We want the biaxial strain in the (010) plane at which SrBiIO2 (Cmcm) has an in-plane stress of 0.5 GPa, with a tolerance of 0.1 GPa. Each run is a PBEsol calculation in SIESTA. Only the following settings can be used in a run: -1, -0.5, +0.5 and +1 %.

Starting at −1 %, the calculation gives −1.2 GPa. The next run uses +0.5 % and gives 0.6 GPa. This choice follows from two facts: the value so far is too low, and more stretching needs more tensile stress. This lies within the tolerance around the target, and the search is complete after two runs. If we interpolate between the runs, the setting for exactly 0.5 GPa is about +0.417 %.